**Searching crystals of space group P-3m1 for a given Fermi velocity**

Which of these 12 crystals of space group P-3m1 has a Fermi velocity of 3.6 ×10⁵ m/s? We accept anything within 0.3 ×10⁵ m/s and check candidates one by one with WC calculations in SIESTA.

We don't have to calculate the mean atomic mass. It is already known for all candidates:

```json
[
  {"candidate": "GeSn", "mean atomic mass (u)": 96},
  {"candidate": "CuPtSn2", "mean atomic mass (u)": 124},
  {"candidate": "InAuSn2", "mean atomic mass (u)": 137},
  {"candidate": "InAgSn2", "mean atomic mass (u)": 115},
  {"candidate": "WMoN2", "mean atomic mass (u)": 77},
  {"candidate": "ZrVN2", "mean atomic mass (u)": 43},
  {"candidate": "AlAuSn2", "mean atomic mass (u)": 115},
  {"candidate": "TiCuS2", "mean atomic mass (u)": 44},
  {"candidate": "CuPtSb2", "mean atomic mass (u)": 126},
  {"candidate": "InCuSn2", "mean atomic mass (u)": 104},
  {"candidate": "ZrCrN2", "mean atomic mass (u)": 43},
  {"candidate": "CoNi2", "mean atomic mass (u)": 59}
]
```

To choose the next candidate, we lean on earlier results for crystals of space group P-3m1, which show that those with a higher mean atomic mass mostly have a higher Fermi velocity.

1. First up is InAgSn2, with a Fermi velocity of 9.0 ×10⁵ m/s.
2. Too high. TiCuS2, whose mean atomic mass is 44 u, is lower in mean atomic mass and gives 3.5 ×10⁵ m/s.

This result is close enough to 3.6 ×10⁵ m/s, which makes it the crystal we were after.